This section describes a search among 10 crystals that contain tantalum for a formation energy of -1.0397 eV/atom, allowing 0.0700 eV/atom. Candidates are calculated one at a time with PBEsol in VASP.

The following table gives the mean nearest-neighbour distance for each candidate. All values come from earlier calculations.

| candidate | structure | mean nearest-neighbour distance (Å) |
|---|---|---|
| ZrTa3C4 | Cmmm | 2.228 |
| TaFePb2O6 | P4/mmm | 2.107 |
| TaP | WC type | 2.519 |
| Ta5NbC6 | Pmmm | 2.217 |
| TaCo4Mo | F-43m | 2.458 |
| Ta2BiPS4O4 | Cm | 2.052 |
| TaNbAg2 | P4/mmm | 2.768 |
| Li2TaVS6 | R3 | 2.301 |
| NaTaN2 | R-3m | 2.200 |
| KNaTaNbO6 | R3m | 2.086 |

For crystals that contain tantalum, earlier results indicate that the formation energy is mostly higher where the mean nearest-neighbour distance is larger. The choice of candidates follows this trend.

Our first calculation is for TaFePb2O6, and the result is -1.8375 eV/atom. We are below the target, so a crystal with a larger mean nearest-neighbour distance comes next. For Li2TaVS6, with 2.301 Å, the value is -0.8949 eV/atom. Drawing a straight line through the last two results, we expect the target near a mean nearest-neighbour distance of 2.271 Å. The closest remaining candidate is ZrTa3C4 (2.228 Å), which yields -0.7609 eV/atom. For ZrTa3C4 the value has moved the wrong way, although the mean nearest-neighbour distance suggested otherwise. This is a reminder that the mean nearest-neighbour distance is only a rough guide, and the search continues. To bring the value down, the next candidate is NaTaN2, with a smaller mean nearest-neighbour distance, namely 2.200 Å. Its result is -1.0238 eV/atom. With this value inside the tolerance, the search is complete after four runs, and this crystal is the one sought.